To find the pressure at which Sr4ZrTi3O12 (Pmmm) had a lattice parameter b of 5.600 Å, within 0.003 Å, a series of PET-MAD-S 1.6 calculations was run in UPET. Runs could be performed only at 0, 2, 4 and 6 GPa.

A first run was made at 6 GPa and gave 5.540 Å. Because pressure usually shortens the lattice parameters, and the value obtained so far was too low, the appropriate next setting was 4 GPa. It gave 5.559 Å. A linear estimate from the last two runs put the target at about −0.3 GPa, so the next run was made at the nearest available setting, 0 GPa. It gave 5.600 Å. The search was therefore finished, having reached 5.600 Å within the tolerance.